### Biaxial strain in the (001) plane needed for a chosen band gap in LiInTe2 (I-42d)

The aim here is to find the biaxial strain in the (001) plane at which LiInTe2 (I-42d) has a band gap of 2.13 eV, give or take 0.01 eV. Each run uses HSE06 in VASP 6.6.1. The geometries come from an earlier relaxation with PBE. For this, the options are 0, +1.5, +3 and +4.5 %, with nothing outside that list.

The first run, at +3 %, gives 2.06 eV. Since the result is below the target and one run cannot show the way, the next run is at +1.5 %. It comes out at 2.10 eV.

By a linear estimate from the last two points, the target sits at about +0.4 %. The run at 0 %, the closest available, gives 2.14 eV. That falls within tolerance, which finishes the search in three runs.

All of the runs above appear in the following table, in order of execution.

```json
[
  {"strain (%)": 3, "band gap (eV)": 2.06},
  {"strain (%)": 1.5, "band gap (eV)": 2.10},
  {"strain (%)": 0, "band gap (eV)": 2.14}
]
```